Search over biaxial strain in the (100) plane for Ag2W3 (Fmmm). Goal: volume per atom 15.897 Å³ ± 0.030 Å³. Each run uses PBEsol in VASP. Runs are available only at -1.2, 0, +1.2 and +2.4 %.

First run, at +2.4 %: 16.438 Å³. The result so far is too high, and stretching a crystal usually gives it more volume. This points to 0 %, which gives 16.055 Å³. From a straight line through the two latest results, the target is expected near -1.0 %. At -1.2 %, the nearest setting available, the result is 15.887 Å³. This is within tolerance. The search ends.

The table gives every run in chronological order.

```
strain (%)  volume per atom (Å³)
2.4                       16.438
0                         16.055
-1.2                      15.887
```